Which pressure gives PHF2 (P2_12_12_1) a band gap of 3.604 eV, to a tolerance of 0.050 eV? Runs with HSE06@PBE in GPAW settle the question. The crystal structures had previously been relaxed with r2SCAN+D3(BJ). Only the settings 0, 1.5, 3 and 6 GPa may be used for the runs.

At 0 GPa, the starting point, the result is 4.224 eV. At the extreme setting used first, the value was too high. This leaves only the settings on one side to be tried. The run at 1.5 GPa gives 3.866 eV. From the last two runs, a linear estimate puts the target at about 2.6 GPa. At 3 GPa, the nearest setting to this, the result is 3.604 eV. The result meets the target within the tolerance, and the search stops here, after three runs.